Which of 10 elemental crystals has a heat capacity at 300 K of 24.2 J/(K·mol of atoms), to within 0.1 J/(K·mol of atoms)? We calculate the heat capacity at 300 K one candidate at a time with PBEsol in VASP.

Here are the volumes per atom of the candidates, from calculations done before.

| candidate | volume per atom (Å³) |
|---|---|
| Ag (P6_3/mmc) | 16.7 |
| C (P6_3/mmc) | 5.6 |
| Ge (diamond) | 22.8 |
| Al (I4/mmm) | 16.2 |
| Au (P6_3/mmc) | 17.0 |
| Ag (fcc) | 16.6 |
| Au (hcp) | 17.0 |
| Ca (P6_3/mmc) | 40.7 |
| Na (hcp) | 35.9 |
| Sr (bcc) | 51.2 |

Among elemental crystals, a larger volume per atom has in earlier results mostly gone with a higher heat capacity at 300 K, and we use this to pick the next candidate. For Al, the first candidate, the heat capacity at 300 K is 23.9 J/(K·mol of atoms). Since the value is too low, we move to Au (hcp), which has a larger volume per atom (17.0 Å³). The result is 25.8 J/(K·mol of atoms). We need a lower value, so we choose Ag (fcc) with its smaller volume per atom of 16.6 Å³. It gives 25.3 J/(K·mol of atoms). We did not find the crystal we were looking for. The results and the guiding rule narrow the volume per atom down to the range from 16.2 Å³ to 16.6 Å³, yet no untried candidate on our list sits inside it. Of everything computed, Al's value of 23.9 J/(K·mol of atoms) came closest.